The task is to find which of 13 crystals that contain gallium has an electronic permittivity of 6.7, within 0.3. We shall calculate the electronic permittivity with PBE in VASP, taking one candidate after another. Earlier calculations give the minimum direct gap for every candidate, as shown here.

| candidate | minimum direct gap (eV) |
|---|---|
| ScGaO3 (R32) | 3.7 |
| Al3Ga3AsP5 (Pmm2) | 1.5 |
| Ba2TaGaO6 (P4/mmm) | 1.8 |
| Ga3AlN4 (Pm) | 2.2 |
| Al5GaAs4P2 (Cm) | 1.7 |
| GaBiO3 (P6_3/mmc) | 1.8 |
| Al2GaAs2P (I-4m2) | 1.3 |
| ScGaN2 (R3m) | 2.1 |
| CsRbGa2S4 (C2) | 2.9 |
| ScAlGaN3 (Imm2) | 2.0 |
| GaP (zinc blende) | 1.6 |
| AlGaF6 (R-3) | 5.8 |
| GaHF2 (P4/mmm) | 1.7 |

Earlier results for crystals that contain gallium show that those with a larger minimum direct gap mostly have a lower electronic permittivity. We use this to guide our choice.

First, CsRbGa2S4: the calculation gives 3.7.

Too low. Following the rule of thumb, we move to a smaller minimum direct gap and try GaP (1.6 eV), which gives 10.6.

The last two results define a straight line that reaches the target at a minimum direct gap of about 2.3 eV. Ga3AlN4, with 2.2 eV, is the closest of the remaining crystals, and it gives 5.6.

A linear estimate from the last two results suggests a minimum direct gap of about 2.1 eV. Among those left, ScGaN2 is nearest at 2.1 eV. Its result is 6.7.

This is within the tolerance, so this crystal is the one we were looking for.